I tried to determine the strain along [0001] under uniaxial stress at which KSrCO3F (P-6m2) reaches a density of 2.94 g/cm³, allowing a deviation of 0.01 g/cm³. All runs were done with PBE+D3(BJ)-ATM in the unnamed code. My calculations are limited to the settings 0, +1.5, +3 and +4.5 %.

I began with a run at +4.5 %, which gave 2.91 g/cm³. Because stretching a crystal usually lowers its density, and my value was too low, I tried +3 % next and obtained 2.94 g/cm³. The result is within the tolerance, which ended the search after two runs.